The question here is which of 8 crystals that contain carbon has a minimum direct gap of 6.260 eV, within 0.200 eV. The minimum direct gap is calculated for one candidate at a time with B3LYP in the unnamed plane-wave code. The crystal structures had been relaxed beforehand with PBE. Already known for all candidates, the mean atomic mass is collected in the table below.

```
candidate  structure  mean atomic mass (u)
NiCO3           R-3c                 23.74
MnCO3           R-3c                 22.99
ZrSi6C7          R3m                 24.56
CO2         P4_12_12                 14.67
Si6PbC7          R3m                 32.84
HfSi6C7          R3m                 30.79
CoCO3           R-3c                 23.79
Si6GeC7          R3m                 23.23
```

Earlier results for crystals that contain carbon show that those with a higher mean atomic mass mostly have a smaller minimum direct gap. This guides the choice among the candidates.

For NiCO3, the first candidate, the minimum direct gap comes out as 5.326 eV. With the value too low, MnCO3 follows, having a lower mean atomic mass of 22.99 u. It gives 5.491 eV. To bring the value up, the next candidate is CO2, whose mean atomic mass is lower at 14.67 u. The result is 9.328 eV. After three runs, the search ends without a match. Going by the results so far and the rule that guided the search, the wanted crystal should have a mean atomic mass between 14.67 u and 22.99 u, yet none of the untried candidates falls in that range. The closest result was that of MnCO3, with 5.491 eV.